Among 11 crystals that contain aluminium, we look for one whose effective electron mass is 0.314 mₑ, allowing 0.030 mₑ. Each candidate's effective electron mass is calculated in turn using PBEsol in SIESTA. The calculations use crystal structures that had already been relaxed with another method, PBE.

For reference, the table lists the band gap of each candidate, taken from earlier calculations.

| candidate | structure | band gap (eV) |
|---|---|---|
| CaAl4PbTe8 | P422 | 1.36 |
| LaYAl2O6 | Pm | 2.07 |
| Al3BP4 | Cm | 0.79 |
| Al6Ga2P7N | Cm | 0.52 |
| LuScAl2O6 | R3 | 4.54 |
| YAl3N4 | C2/m | 1.68 |
| Y3Al3InSbN8 | Pm | 1.37 |
| LaYAl2O6 | Imm2 | 4.10 |
| Al3In3WO12 | R3 | 2.47 |
| ScAl5N6 | R3 | 3.78 |
| YAlO3 | R-3c | 4.98 |

Among crystals that contain aluminium, a larger band gap has mostly gone together with a larger effective electron mass in earlier results. This trend, which we apply only within crystals that contain aluminium, guides our choice.

For the first candidate, Y3Al3InSbN8, the calculation gives 0.667 mₑ. Since the result is above the target, we turn to a crystal with a smaller band gap, namely Al3BP4 (0.79 eV). It gives 0.320 mₑ. This crystal satisfies the target of 0.314 mₑ, which ends the search.